Of 13 crystals of the CsCl type, which reaches a bulk modulus of 167 GPa, within 6 GPa? Calculations with optB88-vdW in VASP answer this, one candidate at a time.

For each candidate, the mean nearest-neighbour distance from earlier calculations is:

```
candidate  mean nearest-neighbour distance (Å)
FeRh                                     2.598
MnRh                                     2.619
AlCo                                     2.463
ZrRh                                     2.850
TaMo                                     2.796
MgAu                                     2.850
MgAg                                     2.868
ScAl                                     2.919
ScCd                                     3.047
AlRh                                     2.599
NbMo                                     2.794
MgPd                                     2.744
AlNi                                     2.501
```

Earlier results for crystals of the CsCl type show that a larger mean nearest-neighbour distance mostly goes with a lower bulk modulus. This guides the choice of candidates.

For ScCd, the first candidate, the bulk modulus is 72 GPa. The value falls short of the target, so the next candidate has a smaller mean nearest-neighbour distance. NbMo, at 2.794 Å, gives 219 GPa. The last two results, joined by a straight line, suggest a mean nearest-neighbour distance of about 2.883 Å. The nearest candidate still available is MgAg at 2.868 Å. It gives 68 GPa. Following a linear estimate, the target should lie at a mean nearest-neighbour distance of about 2.819 Å. No remaining crystal is closer to this than TaMo, at 2.796 Å. Its result is 233 GPa. Too high. Next is a crystal with a larger mean nearest-neighbour distance: ZrRh, at 2.850 Å. It gives 170 GPa. This is within the tolerance, and the search stops at this crystal after five runs.